**Tuning of Mg6Sb3As (R-3m) toward a target volume per atom by means of the pressure**

Calculations with TPSS, performed in VASP, are used to find the pressure that brings the volume per atom of Mg6Sb3As (R-3m) to 27.3 Å³ within 0.1 Å³. The set of settings for which runs are possible is limited to 0, 1, 2, 3 and 4 GPa.

The first calculation, at 0 GPa, gives 27.9 Å³. It is known that pressure lowers the volume per atom. With the value so far too high, 1 GPa was therefore calculated next, giving 27.3 Å³. The result therefore agrees with the target of 27.3 Å³ within the tolerance, so no further runs were made. In total, two runs were required.